The question addressed was at what pressure the density of Zn3Al2Pd3 (Pmm2) would be 8.17 g/cm³, with a tolerance of 0.03 g/cm³. It was answered by a series of PBE calculations in VASP. Only the settings 0, 3, 6, 9 and 12 GPa were accessible to the calculations.

At 0 GPa, the initial calculation yielded 8.00 g/cm³. The current value was too low, and because pressure raises the density, the search turned to the side this implied. At 3 GPa the result was 8.19 g/cm³. As this was within the tolerance, the search stopped at that point.